Using SIESTA with vdW-DF-cx, the minimum optical phonon frequency is calculated for one of 9 crystals of space group R-3m after another, until one comes within 4 cm⁻¹ of 74 cm⁻¹.

For each candidate, the mean nearest-neighbour distance is known from earlier calculations:

| candidate | mean nearest-neighbour distance (Å) |
|---|---|
| TaNbC2 | 2.22 |
| Sb2S3 | 2.74 |
| Sb2Se3 | 2.87 |
| GaAgO2 | 2.04 |
| K2BrCl | 3.21 |
| Ca2P | 2.82 |
| Sb2Te3 | 3.07 |
| C | 1.44 |
| GaCuO2 | 1.90 |

As a guide, earlier results show that crystals of space group R-3m with a larger mean nearest-neighbour distance mostly have a lower minimum optical phonon frequency.

1. Starting with GaCuO2, the calculation gives 107 cm⁻¹.
2. That is too high, so the next candidate has a larger mean nearest-neighbour distance: GaAgO2, with 2.04 Å. It gives 72 cm⁻¹.

The result falls within the tolerance, so this crystal is the answer and no more candidates need checking.